At which pressure does the mean nearest-neighbour distance of GaInN2 (P6_3mc) come to 1.980 Å, within 0.001 Å? We answer this with calculations using PBEsol in VASP. Runs are possible only at 0, 2, 4, 6 and 8 GPa, and the search therefore stays within this set.

At 8 GPa, the first calculation yields 1.952 Å. So far the value is too low. We know that pressure usually brings the atoms closer together. The next run therefore uses 4 GPa and returns 1.965 Å. From a linear estimate through the last two points, the target lies at about -0.6 GPa. At the nearest setting, 0 GPa, we find 1.980 Å. The value falls within the tolerance. We stop the search.

All runs from this protocol appear below, in the order we carry them out.

\begin{tabular}{lr}
\hline
pressure (GPa) & mean nearest-neighbour distance (Å) \\
\hline
8 & 1.952 \\
4 & 1.965 \\
0 & 1.980 \\
\hline
\end{tabular}